# Screening crystals of space group I4mm for a wanted maximum zone-centre phonon frequency without LO shift

Out of 15 crystals of space group I4mm, which one has a maximum zone-centre phonon frequency without LO shift of 828 cm⁻¹, to within 30 cm⁻¹? I calculated the candidates one by one with MACE-MPA-0 in MACE.

The table below lists the mean atomic mass of each candidate, which is known in advance.

\begin{tabular}{lr}
\hline
candidate & mean atomic mass (u) \\
\hline
KNa2LiO2 & 20.67 \\
Sr3HfTiO7 & 50.10 \\
AlAgSn & 84.52 \\
LaScNiO4 & 43.79 \\
Al2CoNiRu & 54.53 \\
Hf2Ta3Nb2C7 & 83.55 \\
NiMoGe & 75.76 \\
SrMnOsO4 & 56.68 \\
TiTaCu2Ag & 92.76 \\
NiCu3Ru & 70.08 \\
VCoNiSi6 & 37.45 \\
SrCaIrO4 & 54.84 \\
CoNi2Mo2 & 73.64 \\
W4Mo3 & 146.17 \\
AlFeMo & 59.59 \\
\hline
\end{tabular}

In crystals of space group I4mm, the mean atomic mass and maximum zone-centre phonon frequency without LO shift have tended to move in opposite directions in earlier results: a higher mean atomic mass mostly means a lower maximum zone-centre phonon frequency without LO shift. That guides the search.

Starting with Hf2Ta3Nb2C7, the calculated maximum zone-centre phonon frequency without LO shift is 633 cm⁻¹. Since the result is too low, I moved to a crystal with a lower mean atomic mass, namely AlFeMo (59.59 u), which gives 279 cm⁻¹. Against the trend, AlFeMo ends up further from the target. That means the mean atomic mass does not account for everything. Since the result is too low, I moved to a crystal with a lower mean atomic mass, namely VCoNiSi6 (37.45 u), which gives 386 cm⁻¹. That falls short, so the next candidate is KNa2LiO2, with a lower mean atomic mass of 20.67 u. Its result is 839 cm⁻¹. This crystal matches the target within tolerance, which ends the search.